Finding the right biaxial strain in the (010) plane for a chosen mean nearest-neighbour distance in RbYAl8 (C2/m)

We want the biaxial strain in the (010) plane at which RbYAl8 (C2/m) has a mean nearest-neighbour distance of 2.714 Å, to within 0.001 Å, and we find it with LDA calculations in GPAW 26.7.0. The choice is limited to the settings that can actually be calculated, namely 0, +0.5, +1 and +1.5 %.

We start at +1 % and get 2.726 Å. With the current value too high, we can use a simple physical fact. Stretching a crystal usually moves its atoms apart. Following this, the search moves to +0.5 % and obtains 2.719 Å. Drawing a straight line through the last two results puts the target near +0.14 %. We take 0 %, the closest setting on offer, and get 2.713 Å. This meets the target of 2.714 Å within the tolerance, so no further runs are needed. In all, the search took three runs.